The aim was to find the biaxial strain in the (0001) plane at which the maximum zone-centre phonon frequency without LO shift of SiO2 (P6_222) reached 1173.9 cm⁻¹, within 2.0 cm⁻¹. This was determined by calculations with PBE in VASP. Only the settings -1.2, 0, +1.2 and +2.4 % were accessible to the calculations.

The first run, at +1.2 %, gave 1149.8 cm⁻¹. The result fell short of the target. With only one run, the direction of change was not yet known, so a further run was made at 0 %, which gave 1162.4 cm⁻¹.

A straight line through the last two results reached the target at about -1.1 %. The nearest available setting was -1.2 %, which gave 1174.7 cm⁻¹. The value was within the tolerance, so the search concluded after three runs.